For WSi2 (I4/mmm), we search for the biaxial strain in the plane normal to [001] that brings the pressure to -10 GPa within 1 GPa. Each run is an LDA calculation in the unnamed plane-wave code. Keep in mind that calculations can be run only at -2.5, -1, -0.5, +2 and +3 %, so the answer has to be one of these settings.

At -1 %, the first calculation gives 4 GPa. The result so far is too high, and stretching a crystal lowers the pressure in it. On that basis the search continues with -0.5 %, which returns 2 GPa. The last step went the right way but not far enough, so we go on to +3 %. It gives -10 GPa. Since this is within the tolerance, we stop here.